Strain along [110] under uniaxial stress as a handle on the volume per atom of Ba2SnPbO6 (P4/mmm)

At which strain along [110] under uniaxial stress does the volume per atom of Ba2SnPbO6 (P4/mmm) reach 14.81 Å³, to within 0.01 Å³? We answer this with PBEsol calculations in VASP 6.6.1. Runs are possible only at the following settings: -1, -0.5, 0, +0.5 and +1 %.

We start at 0 % and obtain 14.86 Å³. The value so far is too high. Since stretching a crystal usually gives it more volume, the next run uses -0.5 %, which gives 14.81 Å³. That is close enough to the target of 14.81 Å³, and the search stops.